We looked for the biaxial strain in its plane that brings the minimum optical phonon frequency of ZrPtSe2S2 (single layer) to 75.1 cm⁻¹, with a tolerance of 0.4 cm⁻¹, using PBEsol in GPAW. The runs were limited to -0.75, 0, +0.75 and +1.5 %, so no other settings were available to us.

At 0 %, the result is 77.9 cm⁻¹.

This is too high, and one run cannot tell us which way to go, so we tried +0.75 % next. It gives 75.1 cm⁻¹. That lies within the tolerance of the target, so no more runs are needed.